We need the share of As replaced by P that brings the lattice parameter a of VCrAs2 (Pmc2_1) to 3.262 Å, within 0.002 Å. Runs are made with r2SCAN in the unnamed plane-wave code. The run grid is fixed at 0, 6.25, 12.5 and 25 %. Points between these settings cannot be run.

At 6.25 %, the first calculation gives 3.297 Å. Above target. We try 0 % to learn which way to move. It gives 3.306 Å.

By a straight line through the last two results, the target lies at about 30.6 %. Closest setting: 25 %. It gives 3.262 Å. This falls within the tolerance, and the search is done.